Screening crystals of space group I4/mcm for a chosen elastic constant C44

The aim is to find, among 12 crystals of space group I4/mcm, a crystal whose elastic constant C44 is 9.77 GPa to within 2.00 GPa. Each candidate is calculated in turn with SevenNet-0 using SevenNet.

Earlier calculations already give the volume per atom for every candidate, as listed here:

```
candidate  volume per atom (Å³)
Ir3Ge                     14.50
Na2Zn                     26.86
CoMo2                     14.21
Ba3HfO5                   19.43
Cs3MgBr5                  42.66
V2Co                      12.70
Cd2Pd                     20.28
KBa4P3O                   30.29
Hf2Co                     17.87
Ta2Co                     15.61
In2Co                     19.12
Th2Al                     28.21
```

In earlier results for crystals of space group I4/mcm, those with a larger volume per atom have mostly had a lower elastic constant C44, and this guides the choice here.

The first candidate is In2Co, and its elastic constant C44 comes out at 17.21 GPa.

That is too high, so the next candidate should have a volume per atom that is larger: Cd2Pd, with 20.28 Å³. It gives 16.86 GPa.

The result is too high, so a crystal whose volume per atom is larger comes next. That is Na2Zn (26.86 Å³), which gives 7.78 GPa.

This crystal fits the requirement, so no further candidates need to be checked.